### Screening crystals that contain silicon by formation energy

One at a time, 10 crystals that contain silicon are calculated with SevenNet-l3i5 in SevenNet until one shows a formation energy of -0.761 eV/atom, within 0.090 eV/atom.

The mean nearest-neighbour distance of each candidate is known from earlier calculations and is listed below.

```
candidate	structure	mean nearest-neighbour distance (Å)
Mg2ZrHfSi2	P-3m1	2.74
Zn4SiS6	Cc	2.26
Sc2CuSiN4	P-6m2	1.93
ZrTi3Si8	Cm	2.51
Mg2SiO4	I4/mmm	1.82
TiSi4C5	R3m	1.91
ZrTiSi3Ge	C2	2.63
CoRuSi2Sb2	R3m	2.53
YTaSi2O8	I-4m2	1.73
Co2Pt2Si3Ge	Pm	2.33
```

The choice is guided by earlier results for crystals that contain silicon: in these, a larger mean nearest-neighbour distance mostly comes with a higher formation energy.

Calculated first, CoRuSi2Sb2 gives -0.293 eV/atom. Next, because the value is too high, comes Co2Pt2Si3Ge, whose mean nearest-neighbour distance of 2.33 Å is smaller. Its result is -0.546 eV/atom. A straight line through the last two results puts the target at a mean nearest-neighbour distance of about 2.16 Å. Of those left, Zn4SiS6 comes nearest (2.26 Å), and it gives -0.705 eV/atom. Since this is within the tolerance of the target value, this crystal is the one that was looked for, found after three runs.